Calculations with MACE-MPA-0, carried out in MACE, are used to find the share of Pd replaced by Ni that brings the volume per atom of YAlPd (P-62m) to 19.754 Å³, within 0.100 Å³. Calculations are available only at the following settings: 0, 33.3, 66.7 and 100 %.

The search begins at 100 %, with a result of 18.353 Å³. Too low a value at the very first setting, which lies at one end of the range, leaves settings on one side only. Of these, 66.7 % is tried next and gives 19.138 Å³. On a straight line through the previous two results the target falls at about 41 %. Running at 33.3 %, the nearest setting, gives 19.811 Å³. Here the result is close enough to 19.754 Å³ to fall within the tolerance, which ends the search.